**Which uniaxial strain along z brings SnO2 (rutile) to the wanted shortest interatomic distance?**

Our target is a shortest interatomic distance of 2.031 Å for SnO2 (rutile), within 0.001 Å. We vary the uniaxial strain along z and calculate each setting with LDA in the unnamed code. At present the workflow accepts just the settings -3, -2.4, -1.8, -1.2, -0.6 and 0 %.

The first run, at 0 %, gives 2.044 Å. The current value is too high, and stretching a crystal usually moves its atoms apart. The next run therefore uses -1.8 % and returns 2.036 Å.

The last two runs define a straight line that meets the target at roughly -2.92 %. We take -3 %, the nearest available setting, and obtain 2.025 Å. Drawing a straight line through the last two results, we expect the target at about -2.35 %. The closest setting we can use is -2.4 %, which gives 2.031 Å. This falls within the tolerance, which completes the search in four runs.